**Adjusting biaxial strain in the (110) plane to reach a target in-plane stress for Li2FeNiO4 (I-4m2)**

PBEsol calculations in VASP are used to find the biaxial strain in the (110) plane at which Li2FeNiO4 (I-4m2) has an in-plane stress of 3.8 GPa, to within 0.4 GPa. The available settings are -1.6, -0.8, +0.8 and +1.6 %, and no runs can be made at other values.

Run 1 at +0.8 % yields 1.9 GPa.

So far the result is too low. Because more stretching needs more tensile stress, the search moves to +1.6 %. The result there is 3.8 GPa.

This is within the tolerance, so the search ends.